Which strain along [110] under uniaxial stress brings the density of LaAlO3 (cubic perovskite) to 6.288 g/cm³? We accept results within 0.010 g/cm³. Each run is done with GPAW at the PBE level. The list of possible settings is fixed: -3, -1.5, 0, +1.5 and +3 %. Runs at other settings are not possible.

Starting point: +3 %. This gives 6.265 g/cm³. The search stands at a value that is too low. It is known that stretching a crystal usually lowers its density. Following that, the next setting is +1.5 %. It gives 6.320 g/cm³. The target of 6.288 g/cm³ lies between the results for +1.5 % and +3 %. These two settings are neighbours. Neither result falls within the tolerance. The nearest is +3 %, at 6.265 g/cm³. A linear estimate puts the matching setting at about +2.4 %.